**Determination of the biaxial strain in the (001) plane at which Cs2TeCl6 (Fm-3m) attains a target mean nearest-neighbour distance**

The aim was to find the biaxial strain in the (001) plane for which the mean nearest-neighbour distance of Cs2TeCl6 (Fm-3m) equals 2.790 Å to within 0.001 Å. To this end, PBEsol calculations were run with VASP 6.6.1. The accessible settings are restricted to -1, 0, +1 and +2 %, and no runs are possible at any other value.

At 0 %, a value of 2.798 Å was obtained in the first run. So far the result is too high. It is known that stretching a crystal usually moves its atoms apart. Accordingly, −1 % is chosen as the next setting, and 2.789 Å is obtained. This lies within the tolerance, and the search is ended.